For V3Ag2TeS6 (P-62m), the strain along [1-100] under uniaxial stress is sought that gives a transverse strain of 0.37 % to within 0.05 %. Each setting is evaluated with PBEsol in VASP 6.6.1. Runs can be carried out at -2.4, -1.2, +1.2 and +2.4 %, and at no other settings.

A first calculation is made at +1.2 % and gives -0.24 %. As the result is too low and a crystal that is stretched in one direction usually shrinks across it, the search moves to -1.2 %. That run gives 0.24 %. A straight line through the last two runs reaches the target at about -1.9 %. The nearest available setting is -2.4 %, which gives 0.48 %. The target 0.37 % falls between the results for -2.4 % and -1.2 %, which are adjacent settings. Both miss the tolerance. Closest: -2.4 %, at 0.48 %. A straight line between the two results crosses the target near -1.9 %.